### Picking a crystal by its formation energy from crystals that contain molybdenum

Our task is to find, among 12 crystals that contain molybdenum, a crystal whose formation energy is -2.0367 eV/atom, within 0.0800 eV/atom. We use r2SCAN+rVV10 in the unnamed code and calculate one candidate after another. Before we start, the table shows the known mean atomic mass of every candidate.

```json
[
  {"candidate": "VNi4Mo", "structure": "Pmmn", "mean atomic mass (u)": 63.61},
  {"candidate": "Ni6MoSi6", "structure": "P6/mmm", "mean atomic mass (u)": 47.43},
  {"candidate": "TaMoTe4", "structure": "P2/m", "mean atomic mass (u)": 131.22},
  {"candidate": "MoO3", "structure": "P4/ncc", "mean atomic mass (u)": 35.99},
  {"candidate": "MoSnTe4", "structure": "P3m1", "mean atomic mass (u)": 120.84},
  {"candidate": "ZrMo2CN2", "structure": "Imm2", "mean atomic mass (u)": 53.86},
  {"candidate": "MoTe2", "structure": "P-6m2", "mean atomic mass (u)": 117.05},
  {"candidate": "WMoO6", "structure": "P4/n", "mean atomic mass (u)": 46.97},
  {"candidate": "Nb2Cr3Mo", "structure": "R-3m", "mean atomic mass (u)": 72.96},
  {"candidate": "WMoN2", "structure": "P3m1", "mean atomic mass (u)": 76.95},
  {"candidate": "MoSnSe2S2", "structure": "P3m1", "mean atomic mass (u)": 72.79},
  {"candidate": "MoSe2", "structure": "Pa-3", "mean atomic mass (u)": 84.63}
]
```

To choose well, we use what earlier results show for crystals that contain molybdenum, namely that a higher mean atomic mass mostly comes with a higher formation energy. We start with VNi4Mo. Its formation energy comes out as -0.1438 eV/atom. Too high. So we look for a lower mean atomic mass and choose MoO3, at 35.99 u. Its result is -2.0701 eV/atom. This is the one we were after, with the target of -2.0367 eV/atom met, and the search ends after two runs.